The biaxial strain in the (0001) plane that gives Ti3Co3SiGe2 (P-62m) a chosen mean nearest-neighbour distance

Task: find the biaxial strain in the (0001) plane at which the mean nearest-neighbour distance of Ti3Co3SiGe2 (P-62m) reaches 2.438 Å, within 0.001 Å. Calculations with MACE-MPA-0 in MACE 0.3.16 answer this. At -4.5, -3, -1.5 and 0 % a run is possible, and at no other setting.

The first run, at 0 %, gives 2.446 Å.

The value so far is too high. Since stretching a crystal usually moves its atoms apart, the next setting is -1.5 %. It gives 2.443 Å.

From the last two runs, a linear estimate gives roughly -4.0 %. -4.5 % is the nearest setting on offer, and it yields 2.420 Å.

Between -4.5 % and -1.5 % the value crosses the target. A run at -3 %, which lies between, gives 2.438 Å.

Close enough to 2.438 Å. The search stops after four runs.

All runs described above are listed below in the order they were made.

```
strain (%)	mean nearest-neighbour distance (Å)
0	2.446
-1.5	2.443
-4.5	2.420
-3	2.438
```